Finding a crystal with a set density of states near the Fermi level among crystals of space group I4/mmm

We are looking among 9 crystals of space group I4/mmm for one with a density of states near the Fermi level of 1.26 states/eV per atom, to within 0.03 states/eV per atom. Each candidate is calculated separately with r2SCAN+rVV10 in the unnamed code. Before these calculations, all structures had been relaxed with PBEsol.

For every candidate we already know the mean atomic mass. It is listed below.

```
candidate  mean atomic mass (u)
LaCo2B2                      56
Co2NiSi6                     38
HoOs2Ge2                    138
FeNi2                        58
HoOs2Sn2                    157
CaCo2P2                      44
LaMo2B2                      70
BaCo2As2                     81
LaAu2B2                     111
```

Among crystals of space group I4/mmm, a higher mean atomic mass mostly goes with a higher density of states near the Fermi level, according to earlier results. This tells us where to look first.

The first candidate is LaMo2B2. Its density of states near the Fermi level comes out as 0.24 states/eV per atom. To bring the value up we choose a higher mean atomic mass: HoOs2Sn2 has 157 u and gives 1.26 states/eV per atom. That is close enough to 1.26 states/eV per atom, and this crystal is the one we were after.